### The biaxial strain in the (001) plane required for a chosen mean nearest-neighbour distance in AlP (zinc blende)

Our task is to locate the biaxial strain in the (001) plane that brings the mean nearest-neighbour distance of AlP (zinc blende) to 2.420 Å, within 0.002 Å, by means of GFN1-xTB calculations in tblite. The search is restricted to the settings at which runs can be performed, namely -1.5, 0, +1.5 and +3 %.

A first calculation at +3 % gives a value of 2.432 Å. Because stretching a crystal usually moves its atoms apart, a result that is too high tells us on which side of the current setting to look. The next run uses +1.5 % and yields 2.420 Å. This lies within the tolerance of the target, and the search ends here after two runs.